Exercise: search 10 crystals that contain tin for an elastic constant C12 of 134.06 GPa. The tolerance is 4.00 GPa. We calculate one candidate at a time with SevenNet-0 in SevenNet 0.13.0. Earlier calculations give the mean nearest-neighbour distance of each candidate. The table below lists these values.

| candidate | structure | mean nearest-neighbour distance (Å) |
|---|---|---|
| Sr3HfSn2O9 | P4/mmm | 2.227 |
| Cd3SnO | Pm-3m | 2.556 |
| Si5Sn2Pb | P-42m | 2.499 |
| HfSnO3 | cubic perovskite | 2.244 |
| GeSn | wurtzite | 2.687 |
| ZrHfSnS6 | P3m1 | 2.673 |
| SrCaPd8Sn4 | I422 | 2.794 |
| SrSn2PbO6 | P4/mmm | 2.226 |
| BaAl2SnO6 | P4/mmm | 2.043 |
| Mg6CdSn | P4/mmm | 3.137 |

For crystals that contain tin, earlier results link the mean nearest-neighbour distance to the elastic constant C12. A larger mean nearest-neighbour distance mostly comes with a lower elastic constant C12. The search follows this trend.

1. The search begins with Sr3HfSn2O9, which gives 74.96 GPa.
2. That value is too low. A smaller mean nearest-neighbour distance should help, so we try BaAl2SnO6 (2.043 Å). The result is 184.97 GPa.
3. A straight line through the last two results puts the target at a mean nearest-neighbour distance of about 2.128 Å. Of the remaining crystals, SrSn2PbO6 comes nearest, with 2.226 Å. It gives 82.10 GPa.

Consider the range that the search rule and the earlier results allow. The wanted mean nearest-neighbour distance lies between 2.043 Å and 2.226 Å. We check the untried candidates against this range. None of them falls inside it. The best result remains 184.97 GPa, obtained for BaAl2SnO6.